The goal is the share of Ca replaced by Zn at which CaO (rock salt) has a shear modulus of 80.2 GPa, to within 0.2 GPa. Runs use PBEsol in VASP. Only the settings 0, 25, 50, 75 and 100 % are available for runs.

The first run, at 75 %, gives 78.7 GPa. This falls short of the target. A run at 50 % is needed to see which way to go, and it yields 79.4 GPa. A linear estimate from the last two points puts the target near 21 %. We run at 25 %, the closest setting, and get 79.6 GPa. The direction was right, the step too short. At 0 %, further on, the result is 80.1 GPa. That is close enough to the target of 80.2 GPa, and no further runs are needed.